Among 9 gallium-doped crystals, one is sought whose change in volume per atom is 3.291 %, within 0.100 %. Each candidate is calculated in turn, using PBE in Quantum ESPRESSO.

Earlier calculations give the distance to the site's neighbours for every candidate. They are listed below.

| candidate | crystal structure | defect | mean distance to neighbours (Å) |
|---|---|---|---|
| MgZn4O5 | Cm | Ga-doped, cell of 30 atoms | 1.91 |
| Si3GeO8 | Cmmm | Ga-doped, cell of 24 atoms | 1.94 |
| NiSi2 | fluorite | Ga-doped, cell of 24 atoms | 2.41 |
| ZnSiN2 | R3m | Ga-doped, −1.6% biaxial strain in the (0001) plane, cell of 28 atoms | 1.85 |
| Si6GeC | R3 | Ga-doped, cell of 32 atoms | 2.30 |
| SiC | R-3m | Ga-doped, cell of 28 atoms | 2.04 |
| SiO2 | C2 | Ga-doped, cell of 24 atoms | 1.83 |
| Pb3TeSe2 | C2/m | Ga-doped, cell of 30 atoms | 3.10 |
| SiGeN2O | Cm | Ga-doped, cell of 30 atoms | 1.89 |

Earlier results for gallium-doped crystals show that those with a larger distance to the site's neighbours mostly have a smaller change in volume per atom. This guides the choice.

The search starts with Ga-doped SiC. It gives 0.961 %. The result is too low. The next candidate is Ga-doped SiO2, with a smaller distance to the site's neighbours of 1.83 Å. It gives 3.228 %. That matches the target. No further crystal needs to be checked.